The target for MgCdTe2 (P3m1) is an electron affinity of 3.448 eV, within 0.020 eV. The setting to find is the thickness of a film with (11-20) faces, and PBEsol calculations in GPAW 26.7.0 are used for it. The choice is limited to 4.6, 6.9, 9.1 and 11.4 Å. Settings in between can't be run.

The first run, at 9.1 Å, gives 3.613 eV. That is too high. One run alone does not tell which way to go, so the next is at 6.9 Å. It gives 3.455 eV. That is within the tolerance, so the search stops here.